At which biaxial strain in the (100) plane does the mean nearest-neighbour distance of Ba2TiSnO6 (P4/mmm) come to 2.168 Å, within 0.001 Å? Calculations with PBEsol, run in ABINIT 10.8.3, are used to answer this. Only the settings -1, 0, +1 and +2 % can be used for runs.

At 0 %, the first result is 2.164 Å. So far the result is too low. It is known that stretching a crystal usually moves its atoms apart. The next setting was therefore +2 %, which gave 2.173 Å. The last two runs, joined by a straight line, point to about +0.9 %. At +1 %, the nearest available, 2.169 Å is obtained. With this, the target of 2.168 Å is matched within the tolerance. The search ends here.

A summary of every run is given below, in the order of execution.

```
strain (%)  mean nearest-neighbour distance (Å)
0                                         2.164
2                                         2.173
1                                         2.169
```